The task is to find, among 10 niobium-doped crystals, one whose substitution energy equals 1.102 eV within 0.100 eV. Calculations with r2SCAN+D3(BJ) in VASP are done one candidate at a time. The change in volume per atom of each candidate is known from earlier calculations. The values are listed below.

```
candidate  crystal structure                      defect  change in volume (%)
Hf2TeSeS2                 Pm  Nb-doped, cell of 24 atoms                -1.625
WMoSe2S2               P-3m1  Nb-doped, cell of 36 atoms                 0.174
WMoTe2Se2               P3m1  Nb-doped, cell of 24 atoms                 0.430
Ta2Se                 P4/nmm  Nb-doped, cell of 24 atoms                -0.069
ZrHfTeSe3                 Pm  Nb-doped, cell of 24 atoms                -2.250
TiMoSeS3                P3m1  Nb-doped, cell of 24 atoms                 0.216
TaW3S8                  Pmm2  Nb-doped, cell of 24 atoms                 1.159
TiTe2              CdI2 type  Nb-doped, cell of 27 atoms                -0.094
HfTiS4                 P-3m1  Nb-doped, cell of 24 atoms                 0.089
GeSn2Se6               P-3m1  Nb-doped, cell of 36 atoms                -0.527
```

Earlier results suggest a rule that holds for niobium-doped crystals. Where the change in volume per atom is larger, the substitution energy is mostly lower. We follow this rule in choosing candidates.

The search starts with Nb-doped TaW3S8, which gives -0.898 eV.

Too low. We move to a smaller change in volume per atom and select Nb-doped TiTe2, with -0.094 %. There the value is 1.086 eV.

This crystal meets the requirement, and the search ends.